# Adjusting the biaxial strain in the (010) plane to set the volume per atom of CsCdI2Cl (Pmmm)

To determine at which biaxial strain in the (010) plane the volume per atom of CsCdI2Cl (Pmmm) comes to 38.8 Å³ (within 0.1 Å³), we performed a series of PBE calculations with GPAW. Runs can be carried out only at -1, -0.5, 0, +0.5 and +1 %, with no intermediate settings.

Starting at 0 %, we obtain 39.1 Å³.

It is known that stretching a crystal usually gives it more volume. As the value reached so far is too high, the search moves to the side this points to, where -1 % gives 38.5 Å³.

A straight line through the last two runs reaches the target at about -0.50 %. The nearest available setting is -0.5 %, which gives 38.8 Å³.

This value is within the tolerance, so the search ends after three runs.